Here's a search through 12 crystals of space group Cm for a minimum direct gap of 1.396 eV (tolerance 0.200 eV). Each minimum direct gap is a G0W0@PBE calculation in VASP, done one candidate at a time. Structural relaxation was done separately, with r2SCAN, before any of these values were calculated.

These are the candidates, along with their mean atomic mass, which is already known:

| candidate | mean atomic mass (u) |
|---|---|
| KPH2SO3 | 19 |
| SiC | 20 |
| Hf2GeSnO8 | 56 |
| Al2InSb2As | 81 |
| Al4SbP3 | 40 |
| In3AsP2 | 80 |
| Al5GaSb2P4 | 48 |
| Al3SbAs2 | 59 |
| AlGaIn2P4 | 56 |
| BaSrTi2O6 | 42 |
| AlGaB2N4 | 22 |
| BaZr2PbO6 | 62 |

Earlier results for crystals of space group Cm show that a higher mean atomic mass mostly goes with a smaller minimum direct gap, so that's a useful guide for picking the next candidate. I started with SiC, which gives 3.383 eV. That's too high, so next is a crystal with a higher mean atomic mass: Al4SbP3, at 40 u. It gives 1.489 eV. This one meets the target of 1.396 eV, so the search ends here after two runs.